Sought: the biaxial strain in the (001) plane that gives Si2CN4 (Aea2) a density of 2.24 g/cm³ ± 0.01 g/cm³. Method: MACE-MPA-0+D3(BJ). Program: MACE. Calculations are available only at -2.4, -1.2, 0, +1.2 and +2.4 %.

Run 1: 0 %, result 2.20 g/cm³. It is known that stretching a crystal usually lowers its density. As the value so far is too low, the search continued with −1.2 %. The result was 2.24 g/cm³. This satisfies the tolerance for the target value 2.24 g/cm³, and the search ends after two runs.